# Finding the biaxial strain in the (0001) plane at which GaIn3Se4 (P3m1) reaches a chosen minimum direct gap

The question here is at which biaxial strain in the (0001) plane the minimum direct gap of GaIn3Se4 (P3m1) reaches 0.690 eV, within 0.030 eV. Calculations with PBE+D3(BJ) in GPAW 26.7.0 answer it. Since the calculations can only be done at -2, -1, 0 and +1 %, the question really comes down to which of these settings gets closest.

At 0 %, the starting point, the result is 0.331 eV.

Since the result falls short and one run says nothing about the direction, the next step is simply a test at −1 %. That gives 0.498 eV.

If the value changed linearly, the target would be reached near −2.1 %. So the next run is at −2 %, the nearest setting available, giving 0.686 eV.

That is within the tolerance, so the search stops here.

The table below collects all of these runs, in the sequence in which they were carried out.

| strain (%) | minimum direct gap (eV) |
|---|---|
| 0 | 0.331 |
| −1 | 0.498 |
| −2 | 0.686 |